Setting the mean nearest-neighbour distance of CoRh (R-3m) by adjusting the pressure

The task is to find the pressure at which CoRh (R-3m) has a mean nearest-neighbour distance of 2.555 Å, to within 0.001 Å. The mean nearest-neighbour distance is calculated with PBEsol in Quantum ESPRESSO. The available settings are 0, 1.5, 3 and 4.5 GPa, and no other values can be run.

At 3 GPa, the first calculation gives 2.561 Å. It is known that pressure usually brings the atoms closer together. Since the value so far is too high, this points the search toward 4.5 GPa, and that setting gives 2.555 Å. Since this value lies within the tolerance, no further run is needed.